### Finding the strain along [100] under uniaxial stress that gives CaCdS2O8 (Amm2) a wanted mean nearest-neighbour distance

Calculations with PBEsol in VASP are used to determine the strain along [100] under uniaxial stress at which the mean nearest-neighbour distance of CaCdS2O8 (Amm2) comes to 1.6349 Å, within a tolerance of 0.0010 Å. The calculations, however, can only be carried out at -1.2, 0, +1.2 and +2.4 %, and at no other settings.

The search opens with a run at +1.2 %, and the result is 1.6277 Å. The result up to this point is too low. It is known that stretching a crystal usually moves its atoms apart, so the setting has to be shifted accordingly, and with +2.4 % the calculation gives 1.6346 Å. This meets the target of 1.6349 Å within the tolerance, and so the search is finished.